We seek the pressure at which the lattice parameter c of CdPbSeS (P-6m2) equals 12.761 Å to within 0.060 Å. The calculations use PBE+D3(BJ) as implemented in ABINIT. Runs are limited to 0, 1.5, 3 and 6 GPa, and no intermediate settings are available.

A first calculation is made at 0 GPa and gives 13.196 Å. Physically, pressure usually shortens the lattice parameters. As the value so far is too high, the next run was made with 3 GPa, which yields 12.470 Å. Drawing a straight line through the two most recent points gives about 1.8 GPa for the target. The closest setting we can use is 1.5 GPa, and it yields 12.730 Å. With this, the target of 12.761 Å is met within the tolerance, and the search stops here.